The question here is at which share of As replaced by N the density of GaAs (zinc blende) reaches 5.828 g/cm³, within 0.050 g/cm³. I answered it with MS-B86bl calculations in VASP 6.6.1. Keep in mind that we can run it at 0, 25, 50, 75 and 100 %, and at no other setting.

I started at 100 %, which gave 6.018 g/cm³. The first run was at one end of the available settings, and its result came out too high. That leaves only the settings on one side, so the next run used 50 %, which gives 5.685 g/cm³. The linear estimate from the two latest runs is about 71 %. At 75 %, the nearest setting available, the result was 5.832 g/cm³. This result is close enough to 5.828 g/cm³, so no further runs are needed. The search took three runs in total.

For reference, this is the full list of runs, in the same order as they were carried out.

```
share replaced (%)  density (g/cm³)
100                           6.018
50                            5.685
75                            5.832
```